# Finding a crystal with a chosen band gap among crystals of space group P3m1 that contain sulfur

Target: band gap of 1.87 eV ± 0.02 eV among 9 crystals of space group P3m1 that contain sulfur. Candidates are calculated one by one with PBE0@PBE in GPAW. Before the calculations, each structure was relaxed using rev-vdW-DF2.

Known mean atomic mass of each candidate:

```
candidate   mean atomic mass (u)
ZrSnS4                      56.4
ZrHfSeS3                    74.1
W4Se7S                     110.0
Mo4TeSe5S2                  80.9
Zr2SeS3                     59.6
W2TeS3                      98.6
Mo2SeS3                     61.2
W4TeSe5S2                  110.2
HfSeS                       96.5
```

In earlier results for crystals of space group P3m1 that contain sulfur, mean atomic mass and band gap mostly move in opposite directions: a higher mean atomic mass goes with a smaller band gap. The next candidate is chosen on that basis.

Mo4TeSe5S2 is calculated first and gives 1.31 eV. Too low, so a crystal with a lower mean atomic mass is next: ZrSnS4 (mean atomic mass 56.4 u). It gives 2.53 eV. From the last two results on a straight line, the target lies at about 69.7 u in mean atomic mass. The run on ZrHfSeS3 (74.1 u) gives 1.99 eV. The search ended without a match. Based on the results so far and the search rule, the wanted crystal should have a mean atomic mass between 74.1 u and 80.9 u, but none of the untried candidates falls in that range. The closest result was that of ZrHfSeS3, at 1.99 eV.